Here the question is which of 9 crystals that contain chlorine gives a Young's modulus of 20 GPa. A deviation of 1 GPa is allowed. The Young's modulus is calculated candidate by candidate, using WC in SIESTA 5.4.2. We start from known values. Earlier calculations give the formation energy of all candidates, listed here.

```
candidate     structure  formation energy (eV/atom)
Na3BrCl2           Immm                      −1.873
Cs2BrCl         Heusler                      −2.177
NaAuCl2          P4/mmm                      −1.010
Tl2BrCl            R-3m                      −1.037
In2BrCl            R-3m                      −0.838
Ba2BiSbCl2O4       Amm2                      −2.175
SrCaPCl          P4/mmm                      −1.734
CsPbBr2Cl        P4/mmm                      −1.583
KNa2Cl3            Immm                      −2.015
```

For crystals that contain chlorine, earlier results link two properties. When the formation energy is higher, the Young's modulus is mostly lower. The search follows this trend.

The first candidate is Tl2BrCl. Its Young's modulus comes out at 22 GPa.

Too high. The next candidate needs a higher formation energy. That is NaAuCl2, at −1.010 eV/atom. Its result is 20 GPa.

The search ends here. This crystal is the one sought.